Finding the biaxial strain in the (001) plane that gives SiGe3 (P2_1/m) a chosen mean nearest-neighbour distance

Here the biaxial strain in the (001) plane serves as the setting to be tuned. The goal is a mean nearest-neighbour distance of 2.410 Å for SiGe3 (P2_1/m), within 0.002 Å, as calculated with r2SCAN in VASP 6.6.1. Runs could be carried out at -2, -1, 0, +1 and +2 % and at no other setting.

At -2 %, the result is 2.386 Å. The last result was too low. The correction follows from the fact that stretching a crystal usually moves its atoms apart. The next run was made at -1 %. This gave 2.398 Å.

A linear estimate from the last two results points to about 0.0 %. The run at 0 %, the closest available setting, gives 2.411 Å. The target of 2.410 Å is met at 0 %, where the result is 2.411 Å.